Finding the biaxial strain in the (0001) plane at which PbTe (NiAs type) reaches a target volume per atom

Sought: the biaxial strain in the (0001) plane that brings the volume per atom of PbTe (NiAs type) to 34.7 Å³, within 0.1 Å³. Each run uses CHGNet 0.3.0 in the chgnet package. The available settings are -4.5, -3, -1.5 and 0 %. No other setting can be run.

A first run at 0 % yields 35.6 Å³. It is known that stretching a crystal usually gives it more volume. Because the current value is too high, the next run used -1.5 % and obtained 35.1 Å³. A linear estimate puts the target at roughly -2.7 %, so the next run is at -3 %, the closest setting. It gives 34.7 Å³. Since the result is within the tolerance, the search ends.